Which pressure gives the wanted volume per atom for TiNb4VN6 (Pmm2)

Target: a volume per atom of 10.00 Å³ for TiNb4VN6 (Pmm2), within 0.02 Å³. The setting to vary is the pressure. All runs use r2SCAN in VASP 6.6.1. Only 0, 4, 8 and 12 GPa can be used. Other settings are not available for runs.

First run: at 0 GPa, the value is 10.24 Å³. So far the result is too high. Since pressure lowers the volume per atom, the search moves to 4 GPa. That run gives 10.12 Å³. The last two runs define a straight line. It meets the target near 8.0 GPa. The run is made at 8 GPa, the nearest setting, and gives 10.00 Å³. The result meets the target of 10.00 Å³ within the tolerance. The search stops after three runs.